The aim of this experiment is to find the thickness of a film with (11-20) faces at which Mg4Te3Se (P3m1) has a minimum direct gap of 2.49 eV, with a tolerance of 0.03 eV. The runs use PBE in VASP 6.6.1. We can perform runs at 4.5, 6.8, 9 and 11.3 Å, but at no other settings.

At 6.8 Å, the starting point, the calculation gives 2.61 eV.

This is too high. One run does not show which way to move, so a second run is made at 11.3 Å. It gives 2.48 eV. The result lies close enough to the target of 2.49 eV, and the search stops after two runs.